### Finding a wanted change in volume per atom among zinc-doped crystals

Find one of 11 zinc-doped crystals whose change in volume per atom is 1.7 %, within 0.1 %. You compute the candidates one after another using SevenNet-0+D3(BJ) in SevenNet.

Earlier calculations give the distance to the site's neighbours for every candidate. We collect these values in the following table.

<table>
<tr><th>candidate</th><th>crystal structure</th><th>defect</th><th>mean distance to neighbours (Å)</th></tr>
<tr><td>Ga4TeSe3</td><td>P3m1</td><td>Zn-doped, cell of 32 atoms</td><td>2.58</td></tr>
<tr><td>LiTaO3</td><td>R3c</td><td>Zn-doped, cell of 70 atoms</td><td>2.17</td></tr>
<tr><td>Ga5InP6</td><td>Pmm2</td><td>Zn-doped, cell of 24 atoms</td><td>2.36</td></tr>
<tr><td>GaInSe2</td><td>R3m</td><td>Zn-doped, cell of 28 atoms</td><td>2.47</td></tr>
<tr><td>CsAlO2</td><td>Fd-3m</td><td>Zn-doped, cell of 32 atoms</td><td>1.95</td></tr>
<tr><td>CdCl2</td><td>R-3m</td><td>Zn-doped, cell of 36 atoms</td><td>2.49</td></tr>
<tr><td>Al5GaAs6</td><td>P3m1</td><td>Zn-doped, cell of 36 atoms</td><td>2.47</td></tr>
<tr><td>AlGaIn2P4</td><td>P3m1</td><td>Zn-doped, cell of 32 atoms</td><td>2.40</td></tr>
<tr><td>Al3GaO6</td><td>R3</td><td>Zn-doped, cell of 40 atoms</td><td>2.09</td></tr>
<tr><td>Al2CdS4</td><td>I-4</td><td>Zn-doped, cell of 35 atoms</td><td>2.33</td></tr>
<tr><td>Ga3InSe4</td><td>P3m1</td><td>Zn-doped, cell of 32 atoms</td><td>2.47</td></tr>
</table>

For zinc-doped crystals, previous calculations show that distance to the site's neighbours and change in volume per atom mostly move in opposite directions. A larger distance to the site's neighbours thus points to a smaller change in volume per atom, and we choose accordingly.

1. For Zn-doped Ga4TeSe3, the first candidate, you obtain 0.0 %.
2. To raise the value, you take Zn-doped LiTaO3, with a smaller distance to the site's neighbours (2.17 Å), and obtain 0.7 %.
3. The result lies below the target. You move to a smaller distance to the site's neighbours and pick Zn-doped CsAlO2 (1.95 Å), which yields 1.7 %.

The value is close enough to 1.7 %, so this crystal is the answer.